# Matching a target Debye temperature among crystals of three elements

Here we search 8 crystals of three elements for a Debye temperature of 454 K, to within 20 K. Each candidate is calculated in turn with PBE, using Quantum ESPRESSO.

The table below shows each candidate's volume per atom, as found in earlier calculations.

| candidate | structure | volume per atom (Å³) |
|---|---|---|
| B2AsN | P-4m2 | 9.7 |
| ZnAl2O4 | spinel | 9.8 |
| RbMnF3 | cubic perovskite | 15.9 |
| NbVO5 | Pmn2_1 | 13.6 |
| CsCaCl3 | cubic perovskite | 32.6 |
| AlInO3 | Cc | 15.4 |
| In2CdO4 | spinel | 14.4 |
| Al5GaN6 | R3 | 10.8 |

The choice is guided by a trend seen earlier for crystals of three elements: those with a larger volume per atom tend to have a lower Debye temperature. Candidate one is Al5GaN6, and it gives 842 K. Above target. Next is AlInO3, chosen for its larger volume per atom (15.4 Å³), and it gives 416 K. By a straight line through the two latest points, the target corresponds to a volume per atom of about 15.0 Å³. We pick In2CdO4, at 14.4 Å³, and get 354 K. Against the rule of thumb, In2CdO4 took the result further from the target. Clearly volume per atom is not the whole story, and we continue. Since the value falls short, we turn to NbVO5, with a smaller volume per atom of 13.6 Å³. The result is 445 K. That is a match, which ends the search after four runs.